Screening crystals of three elements for a target effective hole mass

We search 10 crystals of three elements for a crystal with an effective hole mass of 0.430 mₑ, accepting deviations up to 0.020 mₑ. Each candidate is calculated separately with r2SCAN in GPAW. The structures used here were not relaxed in the present calculations but had previously been relaxed with PBEsol. The table below gives, for each candidate, the band gap obtained in earlier calculations.

```
candidate,structure,band gap (eV)
Zn4SeS3,Pm,2.456
AlInS3,P6_3/mmc,1.802
Li8Te3S,Pm-3m,2.831
MgZnSe2,P3m1,2.275
Al2AsP,Cm,2.114
MgZn3Te4,I-42m,2.071
Ga3In2P5,C2,1.822
AlGa2Sb3,I-4m2,0.839
SiGe2Sn,I-42d,0.693
Al4SbAs3,Amm2,1.169
```

Earlier results for crystals of three elements show that those with a larger band gap mostly also have a larger effective hole mass, and this guides the choice of the next candidate. We begin with Ga3In2P5, and the calculation gives 0.214 mₑ. Because the last result is too low, we move to Zn4SeS3, whose band gap of 2.456 eV is larger. The calculation yields 0.427 mₑ. This crystal thus meets the target within the tolerance, which concludes the search after two runs.